**Selecting from crystals of 5 elements by band gap**

Our target is a band gap of 6.3 eV, with a tolerance of 0.1 eV, somewhere among 15 crystals of 5 elements. We calculate the candidates one by one with HSE06 in VASP. The geometries used here come from an earlier relaxation with PBEsol.

The following table gives the known mean atomic mass of each candidate.

```
candidate	structure	mean atomic mass (u)
Na2AsPH8O10	Pm	14.54
Na3MnPCO7	P2_1/m	21.45
ZrHfTi2Pb4O12	I4mm	69.31
Zn2Be3CdTe3Se3	P31m	74.16
AlGa2InSbAs3	Pm	78.47
Ga2Tl2Te2SeS	Pm	114.30
BaMgZrTiO6	F-43m	39.67
BaSrHfPbO6	F-43m	70.66
MgZn2CdSi2O8	C2	32.26
Zn3SiGe2C3S3	P31m	41.81
Zn3Si2GeC3S3	P31m	38.10
ZrHfTiSiO8	Imm2	39.47
SrHfTiPbO6	Pmm2	61.72
CaZrSnPbO6	F-43m	55.32
Zn3CdTe2SeS	Amm2	84.35
```

The search is guided by a trend seen in earlier results for crystals of 5 elements. Those with a higher mean atomic mass mostly have a smaller band gap.

For the first candidate, ZrHfTi2Pb4O12, the calculation gives 3.5 eV. That is too low, so the next candidate has a lower mean atomic mass: Na3MnPCO7, with 21.45 u. It gives 4.5 eV. The result is below the target. We move to a crystal with a lower mean atomic mass, Na2AsPH8O10 at 14.54 u, and obtain 6.3 eV. This is the crystal the search was looking for.